The question is at which share of Hf replaced by Zr the mean nearest-neighbour distance of HfN (rock salt) reaches 2.251 Å, within 0.001 Å. Calculations with PBEsol in the unnamed plane-wave code answer it. The set of accessible settings is limited to 0, 25, 50, 75 and 100 %.

The first run is made at 75 %. It gives 2.270 Å.

This is above the target. A second point is needed to see the trend. It is taken at 25 % and gives 2.257 Å.

A straight line through the last two runs reaches the target at about 2 %. The nearest available setting is 0 %. It gives 2.251 Å.

This matches the target of 2.251 Å closely enough. The search ends.